Our aim is a lattice parameter a of 4.476 Å for Te (P3_221), within 0.007 Å. The setting to vary is the share of Te replaced by Sb, and each run is a PET-MAD-S 1.6+D3(BJ) calculation in UPET 0.3.1. Runs can be done at 0, 3.7, 5.56 and 11.11 %, but not at any setting in between or beyond.

The first run, at 3.7 %, gives 4.503 Å.

We are above the target, and with only one run we cannot say which way to go. Trying 11.11 % gives 4.386 Å.

From a straight line through the two latest results, the target should be reached at about 5.4 %. Running at 5.56 %, the nearest option, gives 4.478 Å.

That is close enough to the target of 4.476 Å, so the search ends after three runs.

For reference, here are all the runs in the order they were carried out.

| share replaced (%) | a (Å) |
|---|---|
| 3.7 | 4.503 |
| 11.11 | 4.386 |
| 5.56 | 4.478 |